# On the strain along [001] under uniaxial stress required for a target uniaxial stress in TiO2 (rutile)

Calculations with Buckingham in LAMMPS serve to establish the strain along [001] under uniaxial stress at which TiO2 (rutile) attains a uniaxial stress of 2.3 GPa, within 0.6 GPa. The available runs are restricted to the settings -1.5, -0.75, +0.75 and +1.5 %.

The first run, at +1.5 %, gives 5.4 GPa.

As the current value is too high and more stretching needs more tensile stress, the search moves to +0.75 %. The result there is 2.7 GPa.

With this result the target of 2.3 GPa is met within the tolerance, and the search ends.